The question here is at which pressure the volume per atom of Ti2Al5Ni (P2) reaches 14.52 Å³, within 0.08 Å³, and we answer it with MACE-MPA-0 calculations in MACE. Now, runs can be done at 0, 4, 8 and 16 GPa, but not at any other setting.

First we try 0 GPa. That gives 15.37 Å³. What we have so far is too high. Physics helps here: pressure lowers the volume per atom. Following that, the next setting is 4 GPa, and it gives 14.87 Å³. Following a straight line through the last two results lands us near 6.8 GPa. Running at the closest setting, 8 GPa, we get 14.47 Å³. This lands close enough to 14.52 Å³, so we are done after three runs.